Calculations with VASP at the PBE+D3(BJ) level are applied to 9 crystals that contain aluminium, one at a time, to find a crystal whose degree of spin polarisation near the Fermi level is 89.11 % within 3.00 %.

For each of the candidates, the volume per atom has already been calculated in earlier work, and these values are collected in the table below.

| candidate | volume per atom (Å³) |
|---|---|
| Al2CuSiO6 (P-3m1) | 10.218 |
| Al2CuSnO6 (P-3m1) | 11.055 |
| TiAl2PbO6 (P-3m1) | 11.333 |
| VAlAs2I2 (Cm) | 26.002 |
| MnAlGaSe4 (R3m) | 23.189 |
| VAlSe2O2 (P-6m2) | 14.571 |
| VAlSe4 (P2/m) | 20.211 |
| VAlS4 (P-6m2) | 16.926 |
| VAlSe2S2 (Pm) | 18.994 |

The choice of candidates was guided by earlier results for crystals that contain aluminium, in which a larger volume per atom is mostly accompanied by a lower degree of spin polarisation near the Fermi level.

TiAl2PbO6 is taken as the first candidate and yields 50.14 %.

Too low a result leads next to Al2CuSiO6, whose volume per atom of 10.218 Å³ is smaller, and the calculation gives 96.71 %.

Joining the last two results by a straight line suggests a volume per atom near 10.400 Å³. The nearest remaining candidate is Al2CuSnO6, with 11.055 Å³, for which the result is 90.83 %.

The crystal thus satisfies the requirement, and the search concluded after three runs.